Using GPAW with RPBE, we look for the thickness of a film with (110) faces at which the electron affinity of ZnS (zinc blende) comes to 3.412 eV, to within 0.030 eV. Geometries come from an earlier relaxation with PBE. Runs are possible only at 3.8, 5.8, 7.7 and 9.6 Å.

Starting at 7.7 Å yields 3.516 eV. One point cannot show which way lowers the value, so a second run is made at 5.8 Å: 3.420 eV. This falls within the tolerance, so the search for 3.412 eV ends with two runs.